Using PBEsol in VASP, candidates among 10 crystals that contain nitrogen are calculated one by one until one has an effective electron mass within 0.020 mₑ of 0.846 mₑ.

Earlier calculations give the following values of minimum direct gap for the candidates.

\begin{tabular}{lrr}
\hline
candidate & structure & minimum direct gap (eV) \\
\hline
Y2Sc2GaN5 & Cm & 1.1 \\
CsSeCN & Pnma & 3.7 \\
Al2GaP2N & Imm2 & 0.8 \\
Sc2Al3GaN6 & Amm2 & 1.6 \\
Y2ScAlGaN5 & Cm & 1.4 \\
Y2ScAlN4 & P-42m & 0.8 \\
LaZrNO2 & I2\_12\_12\_1 & 2.4 \\
SrSnNCl & R3m & 1.6 \\
Si3GeSeN4O & P1 & 3.6 \\
Ga4N3F3 & C2 & 1.4 \\
\hline
\end{tabular}

For crystals that contain nitrogen, earlier results suggest that a larger minimum direct gap mostly comes with a larger effective electron mass. The candidates are picked with this in mind. Starting with Y2Sc2GaN5, the result is 0.312 mₑ. Since the value is too low, the search moves to a larger minimum direct gap. The choice is CsSeCN (3.7 eV), which gives 0.844 mₑ. Since this result meets the target within the tolerance, this crystal is the answer.